This section finds the pressure that gives SnAs (rock salt) a Fermi velocity of 15.35 ×10⁵ m/s. The tolerance is 0.03 ×10⁵ m/s. r2SCAN calculations in GPAW 26.7.0 are used. The choice of setting is limited to 0, 1, 2, 3 and 4 GPa.

At 0 GPa, the first run gives 15.30 ×10⁵ m/s. The first run used a setting at one end of the range. Its result was too low. Only settings on one side remain, so the next run uses 2 GPa. It gives 15.57 ×10⁵ m/s. Next is 1 GPa, which lies between 0 GPa and 2 GPa, where the target is bracketed. It gives 15.44 ×10⁵ m/s. The target of 15.35 ×10⁵ m/s lies between the results for 0 GPa and 1 GPa, which are neighbouring settings. Neither result is within the tolerance. The closest is 0 GPa, with 15.30 ×10⁵ m/s. A straight line between the two results reaches the target at about 0.4 GPa.